Runs with PBEsol in the unnamed code are used to determine the share of Si replaced by Sn at which PtSi (Pnma) has a distance to the site's neighbours of 2.7823 Å, within 0.0090 Å. The settings open to calculation are limited to 0, 6.25, 12.5 and 25 %.

The search begins at 6.25 %, which gives 2.7380 Å.

The result falls short of the target, and a second point is needed to see which way to go. At 25 % the value is 2.7781 Å.

The run at 25 % gives 2.7781 Å, which meets the target of 2.7823 Å. This took two runs in all.